Target: a density of 10.17 g/cm³ for ThGa (Pnma), within 0.01 g/cm³. Setting varied: strain along [001] under uniaxial stress. Method: PET-MAD-S 1.6 in UPET 0.3.1. Values are available at -1.5, -0.75, 0, +0.75 and +1.5 %. Other settings have no entries.

The search begins at -0.75 %, with a result of 10.14 g/cm³. The value so far is too low. Since stretching a crystal usually lowers its density, the next run uses -1.5 %. It gives 10.17 g/cm³. The result is within the tolerance, so no further run is needed.